## A search over crystals that contain titanium for a set minimum direct gap

The task is to find, among 10 crystals that contain titanium, a crystal whose minimum direct gap is 0.63 eV. A deviation of 0.10 eV is allowed. The calculations use PBE+U in VASP 6.6.1, one crystal after another. Structure relaxation was done earlier, with r2SCAN.

The table lists the known mean atomic mass of each candidate.

\begin{tabular}{lr}
\hline
candidate & mean atomic mass (u) \\
\hline
SrTiAl2O6 (I-42m) & 28.5 \\
BaSrZrTiO6 (Pmm2) & 46.0 \\
TiPbSeO2 (P4/mmm) & 73.2 \\
Ba2SrTi3O9 (Pmm2) & 43.3 \\
Sr2HfTiO6 (P4/mmm) & 49.8 \\
Ti3SnPb2O9 (P-3m1) & 54.7 \\
SrCaTi2O6 (P4/mmm) & 31.9 \\
TiPbSO2 (P4/mmm) & 63.8 \\
BaTi2PbO6 (P4/mmm) & 53.6 \\
MgTiO3 (R3c) & 24.0 \\
\hline
\end{tabular}

Earlier results for crystals that contain titanium show that those with a higher mean atomic mass mostly have a smaller minimum direct gap. We use this to choose the next candidate.

The first candidate is Ti3SnPb2O9. Its minimum direct gap comes out as 1.77 eV. The value exceeds the target. Next is TiPbSeO2, with a higher mean atomic mass, namely 73.2 u. The calculation gives 0.27 eV. Draw a straight line through the last two points. It meets the target near a mean atomic mass of 68.8 u. The closest remaining candidate is TiPbSO2 (63.8 u). The result is 0.57 eV. This crystal meets the target of 0.63 eV. We stop after three runs.